The target is an in-plane stress of 0.49 GPa for Sr2MgCd3Bi2Sb2 (Cm), within 0.10 GPa. The setting to vary is the biaxial strain in the (001) plane. Each run uses r2SCAN in the unnamed code. We can run the calculation at -1.6, -0.8, +0.8 and +1.6 %, and at no other setting.

At -1.6 %, the first run yields -1.12 GPa.

The value so far is too low. We know that more stretching needs more tensile stress. The next setting is therefore -0.8 %. It gives -0.55 GPa.

A linear estimate puts the target at about +0.66 %. The closest setting we can use is +0.8 %. This yields 0.52 GPa.

The result is close enough to 0.49 GPa. No further run is needed.

All runs from the steps above are collected below in the order in which they were made.

```
strain (%)  in-plane stress (GPa)
-1.6                        -1.12
-0.8                        -0.55
0.8                          0.52
```